The task is to find, among 8 crystals that contain gallium, one whose formation energy is -0.7445 eV/atom to within 0.0300 eV/atom. Each candidate is calculated separately with PBEsol+D3(BJ) in SIESTA. We begin from earlier calculations, which give the following volume per atom for the candidates.

| candidate | volume per atom (Å³) |
|---|---|
| GaCuS2 (I-42d) | 18.012 |
| AlGa3P4 (P-43m) | 19.973 |
| GaInN2 (P3m1) | 13.371 |
| AlGa3In2N6 (Cm) | 12.450 |
| GaSb (zinc blende) | 28.162 |
| Ga4SbAs2P (Amm2) | 23.258 |
| GaIn4As5 (Imm2) | 26.769 |
| GaCuTe2 (I-42d) | 26.306 |

The choice is guided by earlier results for crystals that contain gallium, in which a larger volume per atom mostly comes with a higher formation energy.

1. We begin with AlGa3P4. Its formation energy comes out as -0.3928 eV/atom.
2. The result is above the target. We therefore turn to a crystal with a smaller volume per atom, namely GaInN2 (13.371 Å³), and obtain -0.4285 eV/atom.
3. Too high. A smaller volume per atom should help, so the next candidate is AlGa3In2N6, with a volume per atom of 12.450 Å³. It gives -0.7314 eV/atom.

This is the crystal we were looking for, so the search ends here.